The question was which of 11 crystals of two elements comes to a minimum direct gap of 4.1 eV, within 0.3 eV. I calculated the minimum direct gap one candidate at a time with PBE0@PBE in GPAW. The geometries come from an earlier relaxation with PBE, not from these calculations.

The mean atomic mass was known beforehand for all candidates, and I have listed it in the table below.

| candidate | mean atomic mass (u) |
|---|---|
| SnO2 (P3_121) | 50 |
| SnC7 (P-43m) | 25 |
| BP (wurtzite) | 21 |
| SnO2 (rutile) | 50 |
| MgS (P6_3mc) | 28 |
| CaF2 (Pnma) | 26 |
| Si7Sn (Pm) | 39 |
| GeO2 (P3_221) | 35 |
| NaF (rock salt) | 21 |
| CdTe (wurtzite) | 120 |
| CaF2 (fluorite) | 26 |

In earlier results for crystals of two elements, the ones with a higher mean atomic mass mostly have a smaller minimum direct gap, so I picked candidates with that in mind.

1. To begin with I took CaF2 (fluorite), which gave 10.3 eV.
2. This was too high, which called for a higher mean atomic mass. I chose SnO2 (P3_121) at 50 u, and the result was 4.1 eV.

That makes this crystal the one being looked for, and the search stops here.